# Screening crystals of space group I-42m that contain arsenic for a chosen elastic constant C33

We are looking for an elastic constant C33 of 99 GPa, within 1 GPa, among 9 crystals of space group I-42m that contain arsenic. The elastic constant C33 is calculated for one crystal at a time, with PBEsol in GPAW. From earlier calculations we already know the formation energy of every candidate:

| candidate | formation energy (eV/atom) |
|---|---|
| In2CdSiAs4 | -0.15 |
| Al4Sb3As | -0.19 |
| Ga2CdGeAs4 | -0.18 |
| Al4AsP3 | -0.54 |
| Al4As3P | -0.47 |
| Ga2CdSiAs4 | -0.20 |
| In4SbAs2P | -0.17 |
| Ga2CdPbAs4 | -0.10 |
| Ga2CdSnAs4 | -0.18 |

Earlier results for crystals of space group I-42m that contain arsenic show that those with a higher formation energy mostly have a lower elastic constant C33. We use this to guide the choice.

We start with In2CdSiAs4, which gives 83 GPa. Being below the target, the result points to a lower formation energy. For Ga2CdSiAs4 (formation energy -0.20 eV/atom), the calculation gave 99 GPa. So this crystal is the one we were looking for.